Which pressure gives SiSnPb4 (P3m1) a lattice parameter a of 4.63 Å, within 0.01 Å? Runs with PET-MAD-S 1.6 in UPET 0.3.1 settle the question. Calculations are available only at the following settings: 0, 1.5, 3 and 4.5 GPa.

At 0 GPa, the first run yields 4.65 Å.

Because pressure usually shortens the lattice parameters and the value so far is too high, 1.5 GPa is the setting to try next. It gives 4.59 Å.

No available setting meets the target of 4.63 Å. The results for the neighbouring settings 0 GPa and 1.5 GPa bracket it, but neither lies within the tolerance. The closest is 0 GPa, with 4.65 Å. A straight line between the two results reaches the target at about 0.5 GPa.